The task: find one of 11 crystals that contain sulfur whose minimum direct gap is 0.97 eV, within 0.10 eV. We calculate candidates one by one with AM05 in SIESTA.

Each candidate comes with a known mean atomic mass, listed below.

| candidate | mean atomic mass (u) |
|---|---|
| ZnCd2S3 (I-4m2) | 64.4 |
| YAgTeS (Pmm2) | 89.1 |
| MgS (rock salt) | 28.2 |
| Ge4Te2SeS (C2/m) | 82.1 |
| CaSO4 (I4_1/a) | 22.7 |
| TiPbSO2 (P4mm) | 63.8 |
| Cd2SeS (R3m) | 84.0 |
| TiSF2 (P4/mmm) | 29.5 |
| Mg6Se5S (P3m1) | 47.7 |
| Na2AlGaS4 (I-4) | 33.9 |
| Nb2S5 (Pmmn) | 49.4 |

The choice follows a trend from earlier results for crystals that contain sulfur: a higher mean atomic mass mostly comes with a smaller minimum direct gap.

Mg6Se5S goes first. It gives 2.76 eV. Too high. ZnCd2S3 has a higher mean atomic mass, 64.4 u. Its result is 1.47 eV. The result lies above the target. The next candidate needs a higher mean atomic mass. We take Ge4Te2SeS (82.1 u) and get 0.24 eV. The search ends here without a match. The results so far and the search rule place the wanted mean atomic mass between 64.4 u and 82.1 u. No untried candidate falls in that range. The closest result is that of ZnCd2S3, with 1.47 eV.